Sought: which of 13 crystals that contain carbon has an elastic constant C11 of 322.74 GPa, within 20.00 GPa. The elastic constant C11 is calculated with PET-OMAD-S in UPET 0.3.1, one candidate at a time. The candidates and their formation energy, taken from earlier calculations:

```json
[
  {"candidate": "ZrWC (P3m1)", "formation energy (eV/atom)": -0.415},
  {"candidate": "Ta2WMo2C5 (P3m1)", "formation energy (eV/atom)": -0.258},
  {"candidate": "HfTaC2 (P4/nmm)", "formation energy (eV/atom)": -0.879},
  {"candidate": "Zr4Bi4C (I4/mmm)", "formation energy (eV/atom)": 0.222},
  {"candidate": "LiGaC (half-Heusler)", "formation energy (eV/atom)": 0.105},
  {"candidate": "Ge7C (P3m1)", "formation energy (eV/atom)": 0.319},
  {"candidate": "Ta2V2CN (P3m1)", "formation energy (eV/atom)": -0.768},
  {"candidate": "KTi2PC (P4mm)", "formation energy (eV/atom)": -0.439},
  {"candidate": "Si4SnC5 (P3m1)", "formation energy (eV/atom)": 0.041},
  {"candidate": "Ti2NbCN2 (P3m1)", "formation energy (eV/atom)": -1.471},
  {"candidate": "Zr2Nb4C3 (P-3m1)", "formation energy (eV/atom)": -0.570},
  {"candidate": "ZrHf4C5 (R-3m)", "formation energy (eV/atom)": -0.995},
  {"candidate": "Ti3CN2 (P-3m1)", "formation energy (eV/atom)": -1.657}
]
```

Among crystals that contain carbon, a higher formation energy has mostly gone with a lower elastic constant C11 in earlier results. The choice is guided by this.

The search starts with Ta2V2CN, for which an elastic constant C11 of 416.41 GPa is obtained. Since the last value exceeds the target, a candidate with a higher formation energy is chosen. ZrWC (-0.415 eV/atom) gives 371.99 GPa. A linear estimate from the last two results places the target near a formation energy of -0.024 eV/atom. The closest remaining candidate, Si4SnC5 at 0.041 eV/atom, gives 399.07 GPa. The result for Si4SnC5 moved away from the target, against the rule of thumb. So the formation energy is not all that counts. The search continues. Since the last value exceeds the target, a candidate with a higher formation energy is chosen. Ge7C (0.319 eV/atom) gives 127.92 GPa. A straight line through the last two points meets the target at a formation energy of about 0.119 eV/atom. LiGaC is taken as nearest, at 0.105 eV/atom, and gives 325.86 GPa. This crystal is the one sought, and the search ends.